The question was at which pressure the lattice parameter c of PHF2 (P2_12_12_1) reaches 7.07 Å, to within 0.03 Å. I've tried to answer it with rev-vdW-DF2 calculations in VASP 6.6.1. Bear in mind that the only settings available for runs are 0, 1.5, 3 and 6 GPa.

I started at 0 GPa, which gave 7.63 Å. Because pressure usually shortens the lattice parameters, a value that is too high tells you which side of the range to search. I therefore went to 3 GPa and got 7.24 Å.

Still short of the target, though heading the right way, so I pushed on to 6 GPa and got 7.05 Å. That falls within the tolerance, so no further runs were needed.